# Targeting a prescribed density of VSbTe2Se2 (P2/m) via the biaxial strain in the (100) plane

We determine the biaxial strain in the (100) plane at which the density of VSbTe2Se2 (P2/m) reaches 6.327 g/cm³ within 0.006 g/cm³, using PBEsol calculations in VASP. Calculations are available only at the following settings: -1, 0, +1 and +2 %.

At +1 %, the initial calculation yields 6.281 g/cm³. It is known that stretching a crystal usually lowers its density. As the value so far is too low, the search moves to -1 %, which gives 6.362 g/cm³. The linear estimate is -0.1 %. The nearest setting, 0 %, is calculated next and gives 6.325 g/cm³. With this result inside the tolerance, the search concludes after three runs.